# Finding the strain along [110] under uniaxial stress that gives RbF (rock salt) the volume per atom we want

Which strain along [110] under uniaxial stress gives RbF (rock salt) a volume per atom of 20.43 Å³, to within 0.01 Å³? We find out by calculating with LDA in VASP. The runs are limited to -1, 0, +1 and +2 %, and nothing in between.

Our first try is at +1 %, and it comes out at 20.49 Å³. Right now we are too high. Here the physics helps: stretching a crystal usually gives it more volume. That points us to -1 %, which gives 20.37 Å³. If we draw a straight line through the last two points, it reaches the target near 0.0 %. We run the closest available setting, 0 %, and get 20.43 Å³. Close enough: the result sits within the tolerance, so the search ends here.